**How the biaxial strain in the (0001) plane must be set to reach the wanted volume per atom in AlBAs2 (R3m)**

We seek the biaxial strain in the (0001) plane at which AlBAs2 (R3m) has a volume per atom of 18.48 Å³ (tolerance 0.05 Å³). The volume per atom is calculated with PBEsol, using ABINIT 10.8.3. The available settings are -0.8, 0, +0.8 and +1.6 %. Runs cannot be performed anywhere else.

Starting at +0.8 %, the calculation gives 18.33 Å³.

So far the result is too low, and stretching a crystal usually gives it more volume. This points to +1.6 %, where we obtain 18.56 Å³. No setting meets the tolerance. The neighbouring settings +0.8 % and +1.6 % give results either side of the target of 18.48 Å³, but neither lies close enough. The nearer is +1.6 %, with 18.56 Å³, and a straight line between the two results reaches 18.48 Å³ at about +1.32 %.